Search for the biaxial strain in the (001) plane at which Al2InAsP2 (I-4m2) reaches a target in-plane stress

This section describes a search for the biaxial strain in the (001) plane that brings the in-plane stress of Al2InAsP2 (I-4m2) to -3.51 GPa, with a tolerance of 0.30 GPa. All runs use revTPSS in VASP. No setting other than -3, -1.5, +1.5 and +3 % can be used in a run.

The search is started at -1.5 %, where -1.66 GPa is found.

So far the result is too high. It is known that more stretching needs more tensile stress. The search is therefore moved to -3 %, and -3.49 GPa is obtained.

With this result inside the tolerance, the search is complete after two runs.